### Strain along [0001] under uniaxial stress as a control on the band gap of MgZn2CdO4 (R3m)

For MgZn2CdO4 (R3m), we search for the strain along [0001] under uniaxial stress that yields a band gap of 2.000 eV within 0.006 eV, running mBJ calculations in VASP 6.6.1. The structures we use had previously been relaxed with a different method, r2SCAN. Runs are available at -2, -1, 0, +1 and +2 % and at no other settings.

The first run, at -1 %, gives 1.978 eV. We need a second point to find the direction, as the result is too low. At 0 %, the calculation yields 1.950 eV. Drawing a straight line through the two latest results puts the target near -1.8 %. At -2 %, the closest setting on offer, the result is 2.002 eV. This meets the target of 2.000 eV within the tolerance, so no further runs are needed.